Using biaxial strain in the (0001) plane to adjust the strain normal to the plane of LaFe2BiO6 (R3)

Calculations with SevenNet-0 in SevenNet 0.13.0 are used to answer one question: at which biaxial strain in the (0001) plane does LaFe2BiO6 (R3) reach a strain normal to the plane of 0.7 %, within 0.2 %? Only a fixed set of settings can be run: -2, -1, +1 and +2 %.

At +2 %, the starting point, the value comes out as −1.6 %. Here the result is too low. Since a crystal that is stretched in a plane usually gets thinner across it, we can tell where to look rather than guess. The next run uses +1 %, and it yields −0.8 %.

A linear estimate from the last two runs puts the target at about −0.9 %. The closest setting we can use is −1 %, and it gives 0.7 %. This is within the tolerance of the target, so the search ends after three runs.